The target is a density of 14.91 g/cm³ for Co2Ir (CdI2 type), within 0.05 g/cm³, and the setting to be found is the pressure. All runs use PBEsol in VASP. Only the settings 0, 5, 10 and 20 GPa can be used for the calculations.

A first run at 0 GPa gives 14.39 g/cm³. So far the result is too low. It is known that pressure raises the density, and this points to 5 GPa as the next setting. That run gives 14.65 g/cm³. From the last two runs, a linear estimate places the target near 10.0 GPa. The run at 10 GPa, the nearest available setting, gives 14.89 g/cm³. That result is close enough to 14.91 g/cm³, and the search stops.